Let us find the strain along [0001] under uniaxial stress at which Ti2AlW2C3 (P3m1) reaches a uniaxial stress of −2.864 GPa, to within 0.500 GPa. We try settings one at a time, calculating each with UPET at the PET-OMAD-S level. For this exercise, a calculation can be done at -2, -1, +1 and +2 %, but not in between or beyond these values.

At +2 %, the first calculation gives 5.458 GPa. The value so far is too high. Since more stretching needs more tensile stress, the next setting should be +1 %. It gives 2.720 GPa. Drawing a straight line through the last two points, we expect the target near −1.0 %. We run the closest setting, −1 %, and get −2.803 GPa. This is within the tolerance, so the search ends here.